## Finding the right pressure for a chosen mean nearest-neighbour distance in Li (bcc)

The goal is a mean nearest-neighbour distance of 2.8867 Å for Li (bcc), give or take 0.0100 Å. The question is what pressure gets there. We use PBE calculations in VASP 6.6.1 to find out. Runs were possible at a fixed set of settings only. These were 0, 1, 2 and 4 GPa.

A first calculation at 4 GPa gives 2.7733 Å.

The search tries 2 GPa next and gets 2.8540 Å. The reason for this choice is simple. The value was too low, and pressure usually brings the atoms closer together.

Draw a straight line through the last two points. It reaches the target near 1.2 GPa. At 1 GPa, the nearest option, the result is 2.9066 Å.

No setting hits the target. 1 GPa and 2 GPa sit next to each other, and their results bracket 2.8867 Å. Both miss by more than the tolerance allows. 1 GPa comes closest, at 2.9066 Å. Drawing a straight line between them puts the target near 1.4 GPa.